Search among crystals that contain strontium for a chosen volume per atom

The question here is which of 9 crystals that contain strontium has a volume per atom of 38.20 Å³, within 1.00 Å³. The volume per atom was calculated with PBE in VASP, for one candidate at a time.

Before the search, the mean atomic mass of each candidate was already available. It is listed below.

```
candidate    structure  mean atomic mass (u)
Sr3Si2            R-3c                  63.8
K3SrAg3          Pm-3m                  75.5
SrAlO4            P4mm                  29.8
SrTiO3             R3m                  36.7
Sr2AlPtC6N6      Fm-3m                  34.6
SrTl         CsCl type                 146.0
SrBr3            Fm-3m                  81.8
SrCoN2          P4/mmm                  43.6
SrSb2H            Pmmm                  83.0
```

In earlier results for crystals that contain strontium, the mean atomic mass and the volume per atom mostly rise together, so that a higher mean atomic mass goes with a larger volume per atom. We use this to pick candidates.

A first calculation for SrAlO4 gives 23.73 Å³. Since the result is too low, we moved to a higher mean atomic mass and calculated K3SrAg3 (75.5 u), obtaining 58.17 Å³. The linear estimate based on the last two results is a mean atomic mass of about 49.0 u. We therefore calculated SrCoN2, whose mean atomic mass of 43.6 u is the closest among those left, and obtained 13.45 Å³. From the last two results, a straight line suggests a mean atomic mass of about 61.3 u. The nearest candidate still available is Sr3Si2, with 63.8 u, and its result is 38.77 Å³. That matches the target of 38.20 Å³, so this is the crystal sought, found after four runs.